This section asks which of 11 crystals of four elements reaches a maximum zone-centre phonon frequency without LO shift of 646 cm⁻¹, to within 20 cm⁻¹. Candidates are calculated one by one with PBEsol in VASP.

The table below lists the mean nearest-neighbour distance for each candidate. The values come from earlier calculations.

<table>
<tr><th>candidate</th><th>mean nearest-neighbour distance (Å)</th></tr>
<tr><td>ZrHfTi2O8 (P-4m2)</td><td>1.9815</td></tr>
<tr><td>Ga6Sb3AsP2 (P3m1)</td><td>2.4729</td></tr>
<tr><td>Sr2ScTaO6 (R-3)</td><td>2.1059</td></tr>
<tr><td>YScInN3 (I4mm)</td><td>2.2570</td></tr>
<tr><td>RbYTeO (Pmm2)</td><td>2.5373</td></tr>
<tr><td>NaSc2AgO4 (C2/m)</td><td>2.1621</td></tr>
<tr><td>K3Cr2CuO8 (P-3m1)</td><td>1.9113</td></tr>
<tr><td>NbAlMoC (P-6m2)</td><td>2.2946</td></tr>
<tr><td>Nb2W2CN (P4mm)</td><td>2.1572</td></tr>
<tr><td>ZrSnPb2O6 (Fm-3m)</td><td>2.2169</td></tr>
<tr><td>AlGa3SbP3 (P3m1)</td><td>2.3960</td></tr>
</table>

Within crystals of four elements, earlier results show a trend. Those whose mean nearest-neighbour distance is larger mostly have a maximum zone-centre phonon frequency without LO shift that is lower. This trend guides which candidate is taken next. The first candidate, NaSc2AgO4, gives 538 cm⁻¹. Being below the target, this calls for a candidate with a smaller mean nearest-neighbour distance. Sr2ScTaO6, at 2.1059 Å, gives 828 cm⁻¹. A straight line through the last two points indicates a mean nearest-neighbour distance of about 2.1412 Å, and Nb2W2CN, whose mean nearest-neighbour distance of 2.1572 Å is the nearest among the rest, returns 652 cm⁻¹. The result meets the target of 646 cm⁻¹ within the tolerance. This crystal is the one sought, and the search ends after three runs.